Which of 9 crystals that contain gallium has an effective hole mass of 1.317 mₑ, within 0.040 mₑ? We calculate the effective hole mass with PBEsol in VASP 6.6.1, one candidate at a time. The crystal structures come from an earlier relaxation with PBE. Earlier calculations supply the band gaps listed here for all candidates.

| candidate | structure | band gap (eV) |
|---|---|---|
| Ga4Au4TeSe6S | Amm2 | 0.6 |
| Sc3AlGa2N6 | Cm | 2.4 |
| AlGa4In3P8 | Pm | 0.9 |
| YSc4Ga2InN8 | C222 | 1.1 |
| Ga3In2P5 | C2 | 1.0 |
| YSc4GaN6 | C2 | 0.4 |
| Lu3ScAl2Ga2O12 | R3 | 4.1 |
| Sr2GaAgO4 | P4/mmm | 1.4 |
| Al2GaInN4 | Cm | 1.7 |

Earlier results for crystals that contain gallium show a trend: the band gaps and effective hole masses mostly rise together. This trend steers the choice of the next candidate.

The first calculation treats YSc4GaN6 and yields 0.382 mₑ.

That is too low, so the next candidate has a larger band gap: Al2GaInN4, at 1.7 eV. It gives 0.602 mₑ.

The result falls short of the target. We move to a larger band gap and pick Sc3AlGa2N6 (2.4 eV), which gives 0.793 mₑ.

The value is too low. Next comes Lu3ScAl2Ga2O12, with a larger band gap of 4.1 eV, and it gives 2.857 mₑ.

No candidate is left to try in the range that matters. The rule guiding the search, together with the results so far, puts the band gap of the wanted crystal between 2.4 eV and 4.1 eV. The closest value so far is 0.793 mₑ, for Sc3AlGa2N6. The search ends here.